Which of 14 crystals that contain tin has a mean nearest-neighbour distance of 2.0214 Å, within 0.0300 Å? The mean nearest-neighbour distance is calculated for one candidate at a time, with PBEsol in VASP 6.6.1. The table below gives the known mean atomic mass of every candidate.

| candidate | mean atomic mass (u) |
|---|---|
| V4GeSnC4 (P3m1) | 44.3 |
| BaSn2PbO6 (I4mm) | 67.8 |
| NaSn2BiO6 (R3) | 56.5 |
| InSn4Sb3Se10 (Pm) | 96.9 |
| GeSnO4 (P2_1/c) | 42.6 |
| Si3GeSn2As8 (Pm) | 71.0 |
| Ni3Au3Sn2 (Pmm2) | 125.6 |
| HgSnB2C (Pmn2_1) | 70.6 |
| HfSiGeSnS8 (P2) | 54.5 |
| Ag2HgSnTe4 (Pmm2) | 130.7 |
| InSnO4 (I-4m2) | 49.6 |
| AgAuSn (R3m) | 141.2 |
| SiSn (Pnnm) | 73.4 |
| CuAu2Sn (Pmm2) | 144.0 |

Among crystals that contain tin, a higher mean atomic mass mostly goes with a larger mean nearest-neighbour distance, according to earlier results. The search made use of this.

The search starts with HfSiGeSnS8. The result is 2.2657 Å. The result is above the target. So the next candidate has a lower mean atomic mass: GeSnO4, at 42.6 u. It gives 1.9188 Å. A straight line through the two latest results points to a mean atomic mass near 46.1 u. V4GeSnC4 has a mean atomic mass of 44.3 u, the closest among those left. The result is 2.0202 Å. This crystal is the one sought. The search needed three runs in total.